My goal was a minimum direct gap of 4.40 eV for TaNbO5 (Pm), within 0.04 eV, by adjusting the pressure. I did the calculations in GPAW at the HSE06@PBE level. The structures themselves come from an earlier relaxation with r2SCAN. I can't choose the setting freely. The runs can be done at 0, 2.5, 5 and 10 GPa and at no other values.

I began with 0 GPa, which gave 4.28 eV.

The value from my first run was too low, and that run had used the last setting available in that direction. That left one side only, so I tried 2.5 GPa and got 4.37 eV. This meets the target of 4.40 eV within the tolerance, and I ended the search after two runs.